## Setting the density of Al2GaN3 (Cm) through adjustment of the biaxial strain in the (010) plane

For Al2GaN3 (Cm), the biaxial strain in the (010) plane is sought at which the density equals 4.21 g/cm³ within 0.01 g/cm³. The search uses PET-OMAD-S as implemented in UPET. Only the settings -1.5, -0.75, 0, +0.75 and +1.5 % are available for these runs.

The first run, at 0 %, gives 4.26 g/cm³. It is known that stretching a crystal usually lowers its density. With the present value too high, the search therefore moves to +1.5 %, which returns 4.17 g/cm³. Fitting a straight line to the last two results puts the target at roughly +0.83 %. The closest setting that can be used is +0.75 %, and it gives 4.21 g/cm³. With this the target of 4.21 g/cm³ is met to within tolerance, and no further runs are needed.

A summary of the runs, in the order in which they were undertaken, is given in the following table.

```
strain (%),density (g/cm³)
0,4.26
1.5,4.17
0.75,4.21
```